Among 11 crystals of four elements, the aim is one with a minimum direct gap of 0.474 eV, give or take 0.070 eV. The minimum direct gap is calculated with optB88-vdW in SIESTA for one candidate after another. Before these calculations, the crystal structures had been relaxed with PBE+D3(BJ). Known values of mean atomic mass for all candidates are collected below.

| candidate | structure | mean atomic mass (u) |
|---|---|---|
| HfSn4Se2S8 | P3m1 | 71.2 |
| GaInTeSe | P3m1 | 97.8 |
| In8Te2Se3S3 | P3m1 | 94.2 |
| Sc2Sb2Te5Se | R3m | 105.0 |
| PtSnSeS3 | P3m1 | 81.5 |
| Sb2As2Te5Se | R3m | 111.0 |
| LaNbN2Cl2 | R3m | 55.1 |
| BiSbTe2S | R3m | 123.6 |
| Al2AsPO8 | P222 | 24.0 |
| GaInSeS | P-6m2 | 73.9 |
| In4TeSeS2 | P3m1 | 91.2 |

Previous results offer a hint for crystals of four elements: where the mean atomic mass is higher, the minimum direct gap is mostly smaller.

1. A calculation for Al2AsPO8 opens the search and yields 3.607 eV.
2. Too high, then. Next is Sb2As2Te5Se, whose mean atomic mass of 111.0 u is higher, and it yields 0.201 eV.
3. The last two points suggest, along a straight line, a mean atomic mass near 104.0 u. Among those left, Sc2Sb2Te5Se is closest at 105.0 u, and its result is 0.454 eV.

This crystal fits, and the search ends here.